# Finding the strain along [11-20] under uniaxial stress that gives Ga2AsP (R3m) a chosen transverse strain

At which strain along [11-20] under uniaxial stress does the transverse strain of Ga2AsP (R3m) reach 0.5 %, within 0.1 %? Calculations with PET-OMAD-S in UPET 0.3.1 answer this. Calculations are available only at the following settings: -2, -1, +1 and +2 %.

Our starting point is +2 %, which gives -0.5 %. The value so far is too low. Since a crystal that is stretched in one direction usually shrinks across it, the next setting should lie on the side this indicates, so we try +1 %. It gives -0.3 %.

A straight line through the last two runs reaches the target at about -3.0 %. The nearest available setting is -2 %, which gives 0.5 %. With this, the target of 0.5 % is met within the tolerance, and the search is complete.